# Zn3TeSeS (P3m1): the biaxial strain in the (0001) plane required for a given band gap

For Zn3TeSeS (P3m1), the biaxial strain in the (0001) plane was sought at which the band gap equals 0.76 eV, within 0.01 eV. The answer was obtained from GLLB-SC calculations in GPAW. The crystal structures had been relaxed with PBE before these calculations were made. Only -1.5, -0.75, 0, +0.75 and +1.5 % are available as settings for these runs.

A first run was made at 0 % and gave 0.84 eV. Too high a value was obtained, and one run does not show which way to go. A second run at +0.75 % gave 0.87 eV. A straight line through the last two results gives about -2.00 % for the target. The nearest available setting is -1.5 %, which gave 0.76 eV. With this result the target of 0.76 eV is reached within the tolerance, and the search was ended after three runs.